This search covers 11 crystals of space group R3m and targets a volume per atom of 18.337 Å³ within 0.600 Å³. The volume per atom is calculated for each candidate in turn, with PBE in VASP 6.6.1.

Each candidate's mean atomic mass is already available, as shown below.

```
candidate    mean atomic mass (u)
SiGe3Sn6                     95.8
CdPbTe2                     143.7
BaHfNCl                      91.3
Ga3Sb4As7                    87.2
CdPbS2                       95.9
Mg2Zn3Cd2S7                  49.6
Ga5As4N                      66.2
MgIrAs2                      91.6
NaBS2                        24.5
Al2GaInP4                    45.3
CdPbSe2                     119.4
```

We are guided by a trend from earlier results for crystals of space group R3m: a higher mean atomic mass mostly comes with a larger volume per atom. The first result, for SiGe3Sn6, is 31.066 Å³. The result is above the target. Next is Al2GaInP4, with a lower mean atomic mass of 45.3 u, giving 22.176 Å³. To bring the value down, the search moves to a lower mean atomic mass and takes NaBS2 (24.5 u), which gives 18.043 Å³. This is the crystal we were after, which completes the search.